# Picking out one of the crystals of space group C222 by its formation energy

We search 14 crystals of space group C222 for a formation energy of -1.651 eV/atom, within 0.100 eV/atom, calculating one candidate at a time with PBEsol in VASP 6.6.1. For each candidate, the table gives the known mean atomic mass.

```json
[
  {"candidate": "ZrSi3O8", "mean atomic mass (u)": 25},
  {"candidate": "ZrHfTiSnO8", "mean atomic mass (u)": 47},
  {"candidate": "AuPtGe8", "mean atomic mass (u)": 97},
  {"candidate": "AlGa3In2Sb6", "mean atomic mass (u)": 100},
  {"candidate": "Al8CuPtIr2", "mean atomic mass (u)": 72},
  {"candidate": "Nb2Co2NiPtSi4", "mean atomic mass (u)": 67},
  {"candidate": "ZrHfTi2Si4Ge4", "mean atomic mass (u)": 64},
  {"candidate": "Y2Sc5GaN8", "mean atomic mass (u)": 37},
  {"candidate": "InGe2Sb3Se8", "mean atomic mass (u)": 90},
  {"candidate": "AgAuSn8", "mean atomic mass (u)": 125},
  {"candidate": "Ta2CrSi6", "mean atomic mass (u)": 65},
  {"candidate": "HfTi2MoO8", "mean atomic mass (u)": 42},
  {"candidate": "Ca2Au3PdSi4", "mean atomic mass (u)": 89},
  {"candidate": "GaInSb2", "mean atomic mass (u)": 107}
]
```

Earlier results for crystals of space group C222 show that those with a higher mean atomic mass mostly have a higher formation energy. We use this to guide the choice.

For AuPtGe8, our first candidate, the formation energy is -0.041 eV/atom. The value is too high. Next comes ZrHfTi2Si4Ge4, whose mean atomic mass of 64 u is lower, and it gives -0.565 eV/atom. Since the value lies above the target, we move to a lower mean atomic mass and take Y2Sc5GaN8, at 37 u. It yields -1.702 eV/atom. This crystal meets the requirement, and we end the search.